The aim of this part of the work was to locate the strain along [0001] under uniaxial stress for which the volume per atom of MgZnSe2 (P3m1) equals 24.959 Å³ within a tolerance of 0.030 Å³. The calculations were carried out with r2SCAN in VASP. Since runs are possible only at 0, +1.5, +3 and +4.5 %, the answer is restricted to these values.

An initial calculation at 0 % yields 24.425 Å³. It is known that stretching a crystal usually gives it more volume. As the current result was too low, this pointed to +3 % as the next setting, and the run there gave 24.784 Å³. The straight line defined by the last two results crosses the target at approximately +4.5 %, so the next run was made at +4.5 %, the nearest available setting. It yields 24.977 Å³. This value lies within the tolerance, so the search was complete after three runs.

A complete record of the runs discussed above is given in the table that follows, in the order of their execution.

```
strain (%)  volume per atom (Å³)
0                         24.425
3                         24.784
4.5                       24.977
```